### Locating a wanted volume per atom among crystals of two elements

We look for the crystal among 14 crystals of two elements whose volume per atom is 27.5 Å³, within 1.0 Å³, and calculate the volume per atom of one candidate at a time with optB88-vdW in CP2K.

We already know the mean atomic mass of every candidate and list it below.

```
candidate,structure,mean atomic mass (u)
TiB2,P6/mmm,23
TiGe2,Fddd,64
InSb,zinc blende,118
SnO2,I4_1/amd,50
SrSi,Cmcm,58
PdSi,Pnma,67
B6Sb,R-3m,27
RhRu,P-3m1,102
Rb3Sr,Cu3Au type,86
Nb2C,Pnnm,66
YBi,rock salt,149
VAs,NiAs type,63
Pd3Sn,I4/mmm,109
Si3Sn5,Cm,85
```

The choice follows a trend from earlier results for crystals of two elements: those with a higher mean atomic mass mostly have a larger volume per atom. We begin with B6Sb and obtain 10.4 Å³. To raise the result, the next candidate is SrSi, whose mean atomic mass of 58 u is higher. It gives 27.4 Å³. This matches the target of 27.5 Å³, and the search stops after two runs.